Search among crystals of space group C2/m for a given volume per atom

Among 14 crystals of space group C2/m, we search for one with a volume per atom of 32.7 Å³, within 0.7 Å³. Candidates are calculated one at a time with PET-OMat-S+D3(BJ) in UPET 0.3.1.

The candidates, with their known mean atomic mass:

```
candidate	mean atomic mass (u)
NbAsP	66
LaSc6InN8	40
Sc3InN4	38
InSbS	90
CuSbCl4	55
Ga2AsP	61
SbAsS3	59
Y6ScGaN8	48
Mo2SeS3	61
ZnCdCl4	53
HfSn3S8	66
Bi2Sb4Te9	137
LiNbO3	30
Sc4GaInN6	37
```

Earlier results for crystals of space group C2/m show that those with a higher mean atomic mass mostly have a larger volume per atom, which guides the choice.

First, Ga2AsP is calculated: 21.8 Å³.

This is too low, so a crystal with a higher mean atomic mass is next: InSbS, at 90 u. It gives 28.1 Å³.

The value is below the target. A candidate with a higher mean atomic mass, Bi2Sb4Te9 at 137 u, gives 32.7 Å³.

Bi2Sb4Te9 meets the target with 32.7 Å³, after three runs.